Here the biaxial strain in its plane is varied until the band gap of Sb2TeSeS (single layer) lies within 0.02 eV of 0.51 eV. Every run uses PBE and the program GPAW 26.7.0. The settings at which a run can be made are 0, +1.5, +3 and +4.5 %, and none besides.

Starting at 0 %, the result is 0.88 eV. The opening run, at an extreme setting, gave too high a value. That leaves settings on a single side. Next is +1.5 %, with a result of 0.75 eV.

Drawing a straight line through the two most recent results, we expect the target near +4.3 %. We therefore run at +4.5 %, the closest setting to hand, and obtain 0.51 eV. This is within the tolerance, so the search stops here.